## A wanted surface energy among films that contain carbon

We calculate the surface energy of 11 films that contain carbon one after another, with SevenNet-0 in SevenNet 0.13.0, until one lands within 0.06 J/m² of 1.49 J/m².

Each candidate already has a calculated mean nearest-neighbour distance. The values are these:

| candidate | crystal structure | film | mean nearest-neighbour distance (Å) |
|---|---|---|---|
| Ta2VC3(010) | Immm | 4.4 Å | 2.02 |
| Zr4Hf2C3N3(100) | C2/m | 9.8 Å | 2.20 |
| Nb2Cr2CN(110) | P4mm | 8.6 Å | 2.03 |
| Hf2TiC3(001) | Immm | 19.1 Å | 2.23 |
| Zr2CN(100) | P4/nmm | 4.9 Å | 2.27 |
| ZrTa2C3(010) | Immm | 9.1 Å | 2.20 |
| VC(001) | rock salt | 12.3 Å | 2.04 |
| Zr3CN2(010) | Immm | 9.3 Å | 2.24 |
| ZrHfCN(11-20) | R3m | 9.7 Å | 2.20 |
| TiNbCN(11-20) | R3m | 4.6 Å | 2.10 |
| Ti2C(001) | Fd-3m | 8.6 Å | 2.09 |

Among films that contain carbon, earlier results show that a larger mean nearest-neighbour distance mostly goes with a higher surface energy. This guides the choice.

The candidate ZrTa2C3(010) goes first and gives 1.59 J/m². That is too high, so the next candidate has a smaller mean nearest-neighbour distance: TiNbCN(11-20), at 2.10 Å. It gives 2.61 J/m². For TiNbCN(11-20), the value moves the wrong way. The mean nearest-neighbour distance alone does not settle the outcome. Since the value is too high, we choose Ta2VC3(010), whose mean nearest-neighbour distance is smaller at 2.02 Å. Its result is 1.21 J/m². The last two results, joined by a straight line, call for a mean nearest-neighbour distance near 2.04 Å. Among the candidates left, VC(001) at 2.04 Å comes nearest and gives 1.47 J/m². The target is met by VC(001), at 1.47 J/m².